### Crystals that contain gold screened by density

Which of 15 crystals that contain gold has a density of 6.9 g/cm³, within 0.4 g/cm³? The density is calculated with r2SCAN in VASP 6.6.1, one candidate at a time.

The mean atomic mass is already known for every candidate:

```
candidate    structure  mean atomic mass (u)
AuSn         NiAs type                157.84
CsAu2Cl3          Cmcm                105.53
Au3Sn           I4/mmm                177.41
Au2Ge      cubic Laves                155.52
NaAuH2S2            Pm                 47.68
InAgAu             R3m                139.89
Cs2GaAuI6       P4/mmm                129.39
RbAu         CsCl type                141.22
Ni3Au3Sn2         R-3m                125.55
CdAu3       Cu3Au type                175.83
AuIrS2            R-3m                113.33
NaAuC2N2           R-3                 45.33
YCu3Au2O6         C2/m                 64.12
AuSn3       Cu3Au type                138.28
CuAuBr2           R-3m                105.08
```

Among crystals that contain gold, a higher mean atomic mass mostly goes with a higher density, according to earlier results. The search uses this as a guide.

The search starts with AuSn3, which gives 9.4 g/cm³.

That is too high, so the next candidate has a lower mean atomic mass: AuIrS2, with 113.33 u. It gives 9.8 g/cm³.

The rule of thumb fails for AuIrS2, whose result moved away from the target. The mean atomic mass is only part of the picture. The search goes on. Since the value is too high, YCu3Au2O6 is chosen next for its lower mean atomic mass, 64.12 u. It gives 7.1 g/cm³.

This crystal meets the target, which ends the search after three runs.